Calculations with PBEsol in VASP 6.6.1 are used to find the share of O replaced by S at which the volume per atom of SrO (rock salt) comes to 24.6 Å³, allowing a deviation of 0.5 Å³. The available settings are restricted to 0, 25, 50, 75 and 100 %, and no intermediate values can be computed.

Starting at 25 %, one obtains 19.8 Å³.

The result lies below the target. To establish which way to move, a second run is made at 0 %, yielding 16.9 Å³.

On a linear estimate from the preceding two runs, the target should be met near 66 %. The next run is at 75 %, the nearest setting available, and gives 24.7 Å³.

The deviation from the target is within the tolerance, and the search ends here.